Which of 8 films with (11-20) faces that contain oxygen has an ionisation energy of 4.39 eV, within 0.09 eV? The ionisation energy is calculated for one candidate at a time, with r2SCAN in VASP 6.6.1. For each candidate, the mean nearest-neighbour distance was calculated earlier. These values appear below.

```
candidate,crystal structure,film,mean nearest-neighbour distance (Å)
BaMgC2O6(11-20),R-3m,7.5 Å,1.496
MgSiO3(11-20),R3c,7.3 Å,1.722
Al2CO(11-20),P-6m2,8.6 Å,1.927
ZnCdO2(11-20),R3m,3.4 Å,1.902
La2SO2(11-20),P-3m1,8.0 Å,2.423
InGaZnO4(11-20),R3m,8.3 Å,1.946
ZnSiO3(11-20),R3m,9.4 Å,1.742
CuRhO2(11-20),R-3m,6.1 Å,1.865
```

Earlier results for films with (11-20) faces that contain oxygen suggest a rule. A larger mean nearest-neighbour distance mostly comes with a lower ionisation energy. Candidates were chosen with this in mind.

The search begins with ZnCdO2(11-20), which gives 5.62 eV. The result is above the target. So the next candidate has a larger mean nearest-neighbour distance: La2SO2(11-20), at 2.423 Å. It gives 4.36 eV. This crystal is therefore the one sought.